From 11 crystals that contain copper, find one with a volume per atom of 10.108 Å³, to within 0.400 Å³. Candidates are calculated singly with TPSS in VASP. The mean atomic mass of each candidate is already known:

| candidate | structure | mean atomic mass (u) |
|---|---|---|
| TaCu3S4 | P-43m | 62.48 |
| CuSbF4 | R-3m | 43.55 |
| NiCu2Sn | Heusler | 76.12 |
| Cu2O3 | Pn-3m | 35.02 |
| CuBiF4 | R-3m | 58.09 |
| Cu3AsSe4 | P-43m | 72.68 |
| Al5Ni4Cu | P4/m | 43.32 |
| Cu3Ag | Cu3Au type | 74.63 |
| Cu5AuSn6 | C2/m | 102.25 |
| CoCu2SnSe4 | C2 | 77.58 |
| CuO | wurtzite | 39.77 |

Since earlier results for crystals that contain copper mostly pair a higher mean atomic mass with a larger volume per atom, this trend directs the search. First comes Cu3Ag. Its volume per atom is 12.893 Å³. The result lies above the target, so TaCu3S4, whose mean atomic mass is lower at 62.48 u, is tried. It gives 21.237 Å³. With TaCu3S4, the result moved away from the target, which the rule of thumb did not predict. Mean atomic mass is not everything, and the search continues. Since the value is too high, the search moves to a lower mean atomic mass. The choice is Cu2O3 (35.02 u), which gives 10.214 Å³. Cu2O3 meets the target with 10.214 Å³, after three runs.